Which share of S replaced by Se puts the band gap of Li3PS4 (I-42m) at 2.458 eV, within 0.050 eV? Calculations with PBE+D3(BJ) in VASP 6.6.1 settle it. The structures were relaxed with PBE beforehand. Runs are only available at 0, 25, 50, 75 and 100 %.

At 0 % the result is 2.796 eV. The value from the first run, at the edge of the available settings, is too high. That leaves one direction only, and 25 % gives 2.448 eV. This is within the tolerance, and the search is done.